### Finding a crystal with a given ionisation energy among films with (010) faces

Let us find, among 10 films with (010) faces, one whose ionisation energy is 5.09 eV within 0.07 eV. We calculate the candidates one by one with PBEsol in VASP. Here is the band gap of each candidate, taken from earlier calculations.

```
candidate	crystal structure	film	band gap (eV)
LaSbO4(010)	Pbcn	12.9 Å	2.733
Mg3Cd2O5(010)	Immm	6.7 Å	1.656
Sc2AlIn2N5(010)	Imm2	4.5 Å	0.994
CdHg2Te3(010)	Imm2	6.9 Å	1.016
Ge2SeS(010)	Cm	5.8 Å	0.525
YScN2(010)	C2/m	6.6 Å	0.879
SrSnO2(010)	P2_1/m	4.4 Å	2.115
Ga2In3As2P3(010)	Imm2	8.2 Å	0.837
HfSnO4(010)	–	7 Å, O at the surface	2.261
GePbSeS(010)	Pmn2_1	11.5 Å	0.615
```

Among films with (010) faces, a larger band gap has mostly gone with a higher ionisation energy in earlier results, which tells us where to look. Our first calculation is for Sc2AlIn2N5(010), and it gives an ionisation energy of 4.26 eV. Being below the target, the result points to a larger band gap. For Mg3Cd2O5(010) (band gap 1.656 eV), the calculation gave 5.13 eV. The result is close enough, so the search can stop here with this crystal.